**Finding the biaxial strain in the (001) plane that gives Ba2NbRuO6 (P4/mmm) a chosen mean nearest-neighbour distance**

The aim is to find the biaxial strain in the (001) plane at which Ba2NbRuO6 (P4/mmm) has a mean nearest-neighbour distance of 2.184 Å, within 0.001 Å. The runs were made with PBE in GPAW 26.7.0. The choice is limited to 0, +1, +2 and +3 %, since these are the only settings at which runs can be made.

Starting at 0 %, the calculation gives 2.175 Å. It is known that stretching a crystal usually moves its atoms apart. As the value obtained so far is too low, the search moves to +2 %, and the result there is 2.191 Å. Drawing a straight line through the two latest points puts the target at roughly +1.1 %. At +1 %, the nearest available setting, the result is 2.184 Å. The result lies within the tolerance, and the search stops here.